# Searching crystals of space group I-42d that contain tellurium for the desired elastic constant C33

The aim here is to find which of 9 crystals of space group I-42d that contain tellurium has an elastic constant C33 of 55.27 GPa within 2.00 GPa, calculating the elastic constant C33 with PET-MAD-S 1.6 in UPET for one candidate at a time.

Known from earlier work, the formation energy of each candidate appears in the table below.

```json
[
  {"candidate": "ScCuTe2", "formation energy (eV/atom)": -0.7605},
  {"candidate": "AgInTe2", "formation energy (eV/atom)": -0.3787},
  {"candidate": "Cu2TeS", "formation energy (eV/atom)": -0.1982},
  {"candidate": "Ga2GeTe", "formation energy (eV/atom)": -0.2475},
  {"candidate": "NaAlTe2", "formation energy (eV/atom)": -0.8545},
  {"candidate": "YCuTe2", "formation energy (eV/atom)": -0.8511},
  {"candidate": "GaAgTe2", "formation energy (eV/atom)": -0.3537},
  {"candidate": "GaCuTe2", "formation energy (eV/atom)": -0.3593},
  {"candidate": "TlCuTe2", "formation energy (eV/atom)": -0.1954}
]
```

Earlier results for crystals of space group I-42d that contain tellurium show that those with a higher formation energy mostly have a higher elastic constant C33, and this guided the choice of candidates. The first candidate is Ga2GeTe, whose elastic constant C33 comes out as 82.86 GPa. Since the result lies above the target, the next candidate has a lower formation energy. It is ScCuTe2, at −0.7605 eV/atom, and it gives 50.99 GPa. Since the result lies below the target, the next candidate has a higher formation energy. It is AgInTe2, at −0.3787 eV/atom, and it gives 47.53 GPa. Contrary to the rule of thumb, AgInTe2 takes the value further from the target, which shows that the formation energy does not decide everything, and the search continues. As the result falls short of the target, GaAgTe2, with a higher formation energy of −0.3537 eV/atom, is calculated next and gives 54.71 GPa. This is the crystal that was sought, and the search ends here.